For Ba2SrTi3O9 (Pmm2), which strain along [100] under uniaxial stress gives a minimum direct gap of 2.173 eV, to within 0.004 eV? Calculations with PBE, run in CP2K, will tell us. Before these calculations, all structures were relaxed using r2SCAN. The runs are restricted to -1, -0.5, 0, +0.5 and +1 %, and no other settings can be used.

A first run at -0.5 % yields 2.232 eV. The value is too high. A second run, at -1 %, is needed to see which direction helps, and it gives 2.257 eV. A straight line through the last two runs reaches the target at about +0.68 %. The nearest available setting is +0.5 %, which gives 2.189 eV. A linear estimate from the last two runs puts the target at about +0.85 %. The nearest setting we can use is +1 %, giving 2.171 eV. The target of 2.173 eV is met within the tolerance, and the search ends here.